The target is an energy above the bulk of 1.334 J/m² for MoPI (P6_3mc), with a tolerance of 0.002 J/m². The number of layers is varied, and each setting is calculated with PBE+D3(BJ) in the unnamed code. Only the values 1, 2, 3 and 4 layers can be sampled in the calculations.

The starting point is 1 layer. It gives 1.207 J/m². Run one used the outermost setting, and the value came out too low. The remaining settings are all on one side. The search moved to 3 layers. This run gave 1.331 J/m².

Not far enough yet. Continuing in the same direction, the run at 4 layers gives 1.335 J/m². The result is within the tolerance, so the search stops. In total we made three runs.